## Matching a required effective electron mass within a set of crystals of space group R3m that contain sulfur

The question considered is which of 9 crystals of space group R3m that contain sulfur reaches an effective electron mass of 1.019 mₑ, with a tolerance of 0.006 mₑ. The effective electron mass is computed candidate by candidate, with PBEsol in VASP.

Earlier calculations give the following values of minimum direct gap for the candidates.

```
candidate	minimum direct gap (eV)
Cd2Pb3Te2S3	0.782
ZnIn4P4S	0.517
CdPb4Te4S	0.566
In4CdP4S	0.460
LiGaS2	0.728
Pb5Te2Se2S	0.384
Bi3AsS3	1.442
MgCd4SeS4	0.829
MgHgS2	0.701
```

Among crystals of space group R3m that contain sulfur, a larger minimum direct gap has mostly gone with a larger effective electron mass in earlier results, and the search uses this as a guide.

1. The first calculation, for Pb5Te2Se2S, yields 0.118 mₑ.
2. This result is too low. A crystal with a larger minimum direct gap is therefore next. This is Bi3AsS3, with a minimum direct gap of 1.442 eV. It gives 1.019 mₑ.

The search therefore ends with this crystal, having required two runs in total.